Which of the crystals that contain indium has the wanted mean nearest-neighbour distance?

Using PET-OMAD-S in UPET 0.3.1, we search 13 crystals that contain indium for one with a mean nearest-neighbour distance of 3.29 Å, allowing a deviation of 0.04 Å. Candidates are calculated one at a time.

Here are the candidates with their mean atomic mass, which is known in advance.

```
candidate	mean atomic mass (u)
Na2LiInF6 (Fm-3m)	28.2
K3NaIn4Te8 (P422)	101.3
InAuP2 (R3m)	93.4
Sc6In2CN (Fm-3m)	52.5
Ga2InN3 (Imm2)	49.4
GaIn3Sb2AsP (Pmm2)	95.4
InSb (WC type)	118.3
Ca4In4SbAs3 (R3m)	80.5
Sc2InN3 (P3m1)	41.1
Y3Sc2In3N8 (Cm)	50.8
Al2In3AsN4 (R3m)	52.9
Ga3In2P5 (Imm2)	59.4
In4As3N (R3m)	87.3
```

Among crystals that contain indium, earlier results suggest that the mean nearest-neighbour distance is mostly larger when the mean atomic mass is higher. The search makes use of this trend. The search starts with Ca4In4SbAs3, which gives 2.86 Å. That is too low. Moving to a higher mean atomic mass, we take K3NaIn4Te8, whose mean atomic mass is 101.3 u. Its result is 3.01 Å. The value lies below the target. We therefore choose a crystal with a higher mean atomic mass, namely InSb (118.3 u), which gives 3.29 Å. The search ends here, as this crystal matches what we were looking for.